We want the thickness of a film with (110) faces at which RbNaF2 (P4/mmm) has a minimum direct gap of 6.458 eV, to within 0.007 eV. The runs use HSE06@PBE in GPAW 26.7.0. The crystal structures were relaxed beforehand with r2SCAN, a different method from the one used here. The available settings are 5.3, 7.9, 10.6 and 13.2 Å. There are no runs at any other setting.

The first calculation, at 10.6 Å, yields 6.421 eV. 7.9 Å next, since the result is too low and a single run shows no direction. It gives 6.330 eV. Moving that way made it worse, so 13.2 Å next, on the other side. Result: 6.453 eV. That meets the target of 6.458 eV within the tolerance, which ends the search.